Worked exercise: from a list of 11 crystals of two elements, identify one with a mean nearest-neighbour distance of 2.483 Å, give or take 0.040 Å. The calculations use rSCAN in VASP and are done one by one. For every candidate the mean atomic mass is known beforehand, as listed here.

| candidate | mean atomic mass (u) |
|---|---|
| ZrRu (CsCl type) | 96.15 |
| SnSe (CsCl type) | 98.84 |
| ZnO (P4_2/mnm) | 40.69 |
| SiSn (Iba2) | 73.40 |
| AuSi4 (Ccce) | 61.86 |
| AlN (zinc blende) | 20.49 |
| PbSe2 (Pbcn) | 121.71 |
| ReB3 (R-3m) | 54.66 |
| TiS2 (Fd-3m) | 37.33 |
| MgSe (rock salt) | 51.64 |
| ZrAs (rock salt) | 83.07 |

Among crystals of two elements, a higher mean atomic mass has mostly gone with a larger mean nearest-neighbour distance in earlier results, and this guides which candidate to try. The search opens with ZnO, which gives 1.941 Å. That is too low, so we turn to a crystal with a higher mean atomic mass: ZrAs, whose mean atomic mass is 83.07 u. It gives 2.727 Å. A straight line through the last two results puts the target at a mean atomic mass of about 69.91 u. Of the candidates left, SiSn (73.40 u) comes nearest, and it gives 2.486 Å. That matches the target of 2.483 Å, so this crystal is the one sought.